At which pressure does the electronic permittivity of SiO2 (I-42d) reach 2.31, within 0.01? This is answered by calculations with PBE in VASP. Only the settings 0, 2.5, 5 and 7.5 GPa can be computed.

We begin at 0 GPa, which yields 2.20. An extreme setting was used first, and the value it produced is below the target. Because no setting lies further out, the search proceeds inward to 5 GPa, which gives 2.41.

A linear estimate gives about 2.6 GPa. The next run uses the nearest available setting, 2.5 GPa, and yields 2.31. This meets the target of 2.31 within the tolerance. The search is complete.